Crystals that contain palladium screened for a given volume per atom

Among 16 crystals that contain palladium, we looked for a crystal with a volume per atom of 16.1 Å³, within 0.3 Å³. Each candidate was calculated separately with PW91 in VASP 6.6.1.

For all candidates, the mean atomic mass was available in advance, as listed in the following table.

| candidate | structure | mean atomic mass (u) |
|---|---|---|
| NiPd | R-3m | 82.6 |
| ScPdSb | half-Heusler | 91.0 |
| AlPd2Si2 | P-3m1 | 59.2 |
| CoPdGe2 | Pmn2_1 | 77.7 |
| FePd | CsCl type | 81.1 |
| Sc2PdPtSb2 | P-4m2 | 105.8 |
| CoPd | CsCl type | 82.7 |
| PdPt3 | P4/mmm | 172.9 |
| LaPdBiSb | P4/nmm | 144.0 |
| Ni3Pd | P4/mmm | 70.6 |
| AuPd | P4/mmm | 151.7 |
| PdIrGe | P6_3/mmc | 123.8 |
| LaPd2Si | R-3m | 95.0 |
| ZrPdSn | half-Heusler | 105.5 |
| CoPd | R-3m | 82.7 |
| FePd | P4/mmm | 81.1 |

The choice of the next candidate followed earlier results for crystals that contain palladium, in which a higher mean atomic mass was mostly accompanied by a larger volume per atom. The calculation for the first candidate, AuPd, gave 16.6 Å³. The result was above the target, and we moved to a lower mean atomic mass with LaPdBiSb (144.0 u), which gave 27.1 Å³. Against expectation from the rule of thumb, the value for LaPdBiSb moved away from the target, so other factors besides mean atomic mass played a part. The search was continued. With the result too high, we chose AlPd2Si2, whose mean atomic mass of 59.2 u was lower. Its calculation gave 16.0 Å³. This was the crystal we had been looking for, and the search ended there.